Runs with PET-OMat-S in UPET 0.3.1 are to find the thickness of a film with (11-20) faces at which the mean nearest-neighbour distance of Zn2CdHgS4 (P3m1) is 2.375 Å, within 0.002 Å. Choice of setting is restricted to 4, 6, 8 and 10 Å.

The first setting, 10 Å, gives 2.392 Å.

With the first run at an end of the range and its value too high, only one direction is left. Running 6 Å gives 2.374 Å.

That meets the target of 2.375 Å within tolerance after two runs. Search complete.